The biaxial strain in the (001) plane at which the volume per atom of MgCdS2 (P-4m2) attains 23.823 Å³, to within 0.010 Å³, is to be determined. For this purpose, calculations are carried out with PBEsol using VASP 6.6.1. The settings open to calculation are restricted to 0, +1, +2 and +3 %.

The search is begun at 0 %, where 23.611 Å³ is obtained. Because the current result is too low and stretching a crystal usually gives it more volume, the search proceeds to +1 %. The value found there is 23.715 Å³. From a straight line through the two most recent results, the target is expected at about +2.0 %. At +2 %, the closest setting available, 23.792 Å³ is obtained. Although the value moved towards the target, it did not reach it. The setting is therefore taken further, to +3 %, which gives 23.843 Å³. Neither +2 % nor +3 % gives a result within the tolerance, even though these two neighbouring settings bracket the target of 23.823 Å³. The closer of the two is +3 %, with 23.843 Å³. By linear interpolation, the target would be met at about +2.6 %.